We sought to identify which of 16 sheets that contain tin has an ionisation energy of 6.6 eV, to within 0.2 eV, by calculating the ionisation energy of one candidate at a time with LDA in CP2K 2026.2. Prior calculations have established the mean nearest-neighbour distance of all the candidates, and we summarise them as follows.

| candidate | form | mean nearest-neighbour distance (Å) |
|---|---|---|
| SnSb2Te4 | 2 layers | 3.032 |
| GeSn2Se6 | single layer | 2.606 |
| SnF4 | 4 layers | 1.930 |
| SnS | single layer | 2.539 |
| MgSnO2 | single layer | 2.023 |
| SnSeS | 3 layers | 2.613 |
| Sc2SnTe4 | single layer | 2.905 |
| SnO2 | single layer | 2.079 |
| ZrTiSn2Se8 | single layer | 2.579 |
| SnTe | single layer | 2.858 |
| GeSnSe4 | single layer | 2.573 |
| ZrSnSe3S | single layer | 2.595 |
| Sn2BiSb3Te8 | single layer | 3.020 |
| GeSnSe2S2 | 2 layers | 2.496 |
| SnS2 | 3 layers | 2.554 |
| GeSn2S6 | single layer | 2.436 |

Among sheets that contain tin, earlier results show that a larger mean nearest-neighbour distance generally goes with a lower ionisation energy. This trend guided the choice of candidates. For the first candidate, SnF4, the calculation gave 11.3 eV. To lower the value, a candidate with a larger mean nearest-neighbour distance was selected. Sc2SnTe4, with 2.905 Å, gave 5.2 eV. Fitting a straight line to the last two results suggests a mean nearest-neighbour distance of roughly 2.681 Å. SnSeS, at 2.613 Å, is the closest of the candidates left and gave 6.2 eV. A linear estimate based on the two latest results puts the target near a mean nearest-neighbour distance of 2.496 Å. The nearest remaining candidate is GeSnSe2S2, with 2.496 Å, which yielded 5.9 eV. The calculation for GeSnSe2S2 moved the result in the wrong direction, showing that other factors besides the mean nearest-neighbour distance play a part. The search went on. Since the value was too low, GeSn2S6 was calculated next, its mean nearest-neighbour distance of 2.436 Å being smaller. The result was 6.7 eV. As the value lies within the tolerance, this is the crystal sought, found after five runs.